Here is the question. At which pressure does the lattice parameter c of TaMo7 (C2/m) reach 5.4837 Å, within 0.0050 Å? We answer it with EAM calculations in LAMMPS 22 Jul 2025. There are runs at 0, 4, 8 and 16 GPa. Those are the only settings we can use.

The search begins at 4 GPa, which gives 5.4549 Å.
The value came out too low. What we know is that pressure usually shortens the lattice parameters. So 0 GPa is the sensible next step. It gives 5.4822 Å.
That is close enough to the target. The search took two runs.